The search covers 13 crystals that contain magnesium, looking for one with a formation energy of -2.1191 eV/atom, within 0.1000 eV/atom. Each candidate is calculated separately with revPBE in SIESTA 5.4.2.

Earlier calculations give the mean nearest-neighbour distance of each candidate, as listed below.

```
candidate,mean nearest-neighbour distance (Å)
MgZnF4 (Cmmm),2.0682
Mg2Zn (P-62m),2.9741
Mg6TeS5 (P3m1),2.5246
MgTi2O4 (Cmcm),2.0532
Mg4N (Pm-3m),2.4202
CaMgTi4O8 (Amm2),2.0624
MgSiO3 (C2/m),1.7999
Mg5ZnO6 (C2/m),2.1504
Ca2MgNi3H9 (P-3m1),1.8790
Mg8GeSn3 (Pm-3m),2.8965
Mg8Ge3Sn (Pm-3m),2.8427
Mg2Zn (R32),2.9912
Mg3Cd2Te3Se2 (Cm),2.7145
```

The search is guided by earlier results for crystals that contain magnesium, in which a larger mean nearest-neighbour distance usually came with a higher formation energy.

We begin with MgZnF4. Its formation energy comes out as -2.9415 eV/atom. The value falls short, which calls for a larger mean nearest-neighbour distance. Next comes Mg4N, with 2.4202 Å, and it yields -0.2271 eV/atom. The last two results, taken along a straight line, suggest a mean nearest-neighbour distance of about 2.1748 Å. Among the remaining candidates, Mg5ZnO6 with 2.1504 Å lies closest. Its result is -2.3786 eV/atom. Across three runs, the results and the guiding rule narrowed the likely mean nearest-neighbour distance of the wanted crystal to between 2.1504 Å and 2.4202 Å. Yet the list of untried candidates holds none in that range. The search therefore closes with Mg5ZnO6 as the closest result, at -2.3786 eV/atom.